The task is to find which of 9 crystals of space group P3m1 that contain chlorine has a minimum direct gap of 1.1 eV, within 0.1 eV. The minimum direct gap is computed with HSE06 in VASP, one candidate at a time. The structures used here were first relaxed with PBE. The tabulated values were then calculated on those fixed structures.

We already have the mean atomic mass for all candidates, as listed here.

```
candidate,mean atomic mass (u)
Cu2BrCl,61
Au2BrCl,127
CdHgPCl,95
NaCuCl2,39
CuAg2Br2Cl,79
CuAgCl2,61
Li2CuBr2Cl,45
Na2CuBr2Cl,51
Mg2PCl,29
```

In earlier results for crystals of space group P3m1 that contain chlorine, candidates with a higher mean atomic mass mostly showed a smaller minimum direct gap. That trend guides the selection here. First up is Na2CuBr2Cl, with a calculated minimum direct gap of 3.2 eV. Since the value is too high, the next choice is Au2BrCl, whose mean atomic mass of 127 u is higher. It yields 1.1 eV. This crystal meets the target of 1.1 eV within the tolerance, so it is the one we were looking for, found after two runs.